For 16 crystals that contain zinc, PBEsol calculations in the unnamed code determine the formation energy one crystal at a time until one matches −0.800 eV/atom within 0.060 eV/atom. The following table gives the known mean atomic mass for all candidates.

| candidate | structure | mean atomic mass (u) |
|---|---|---|
| MgZnSiS4 | Imma | 35.14 |
| ZnNi2O4 | I4_1/a | 35.25 |
| Zn3Ga3SbAs2S3 | Cm | 64.42 |
| ZnCd3HgTe5 | Cm | 124.12 |
| Sc2Zn2GaInO8 | Cm | 38.09 |
| TaZnCdN3 | C2/m | 66.79 |
| LaZnGaPt | R3m | 117.27 |
| Zn8Se3S5 | P3m1 | 57.52 |
| ZnAlCu12Bi2 | P-6m2 | 79.55 |
| Zn3CdO4 | Amm2 | 46.57 |
| TiZn3 | Fm-3m | 61.00 |
| Zn2CdHgTe2Se2 | Pm | 107.11 |
| ZnAl2Te4 | P-42m | 89.96 |
| Zn2CdHgS4 | R3m | 71.50 |
| Mg2ZnHgO4 | P4mm | 47.32 |
| Zn3Be2SeS4 | I-4m2 | 42.14 |

For crystals that contain zinc, earlier results link a higher mean atomic mass to a higher formation energy in most cases, and the choice of the next candidate follows this trend.

1. We start with ZnAl2Te4, whose formation energy comes out as −0.404 eV/atom.
2. Since the value is too high, we move to a lower mean atomic mass and calculate Zn2CdHgS4 (71.50 u), which yields −0.591 eV/atom.
3. A linear estimate from the last two results places the target near a mean atomic mass of 50.87 u. The closest remaining candidate is Mg2ZnHgO4, at 47.32 u, which yields −1.673 eV/atom.
4. A straight line through the last two results puts the target at a mean atomic mass of about 66.83 u. Among the remaining candidates, TaZnCdN3 comes nearest (66.79 u), and it gives −0.284 eV/atom.
5. The last two results, joined by a straight line, point to a mean atomic mass of about 59.56 u. Of the candidates left, TiZn3 lies closest with 61.00 u. It gives −0.109 eV/atom.
6. Contrary to the rule of thumb, TiZn3 moves the result away from the target, so the mean atomic mass does not tell the whole story. To bring the value down, the next candidate is Zn8Se3S5, with a lower mean atomic mass of 57.52 u. It gives −0.758 eV/atom.

This is the crystal the search looks for, so the search stops.